Question: at which biaxial strain in the (001) plane does the density of Si3GeO8 (C2/m) reach 4.638 g/cm³, within 0.008 g/cm³? Calculations with PBEsol in GPAW 26.7.0 answer it. Runs are possible only at 0, +0.8, +1.6 and +2.4 %.

Starting at 0 %, the calculation returns 4.737 g/cm³.
Because stretching a crystal usually lowers its density, a value that is too high calls for a step toward +0.8 %. That run yields 4.699 g/cm³.
A straight line through the last two results puts the target at roughly +2.08 %. At +2.4 %, the nearest setting available, the value is 4.621 g/cm³.
With the target between the values at +0.8 % and +2.4 %, the next setting is +1.6 %, between the two. It yields 4.660 g/cm³.
The search ends without a match. The target of 4.638 g/cm³ lies between the results for +1.6 % and +2.4 %, two neighbouring settings, yet both miss by more than the tolerance. +2.4 % comes closest and gives 4.621 g/cm³. Linear interpolation puts the target at about +2.05 %.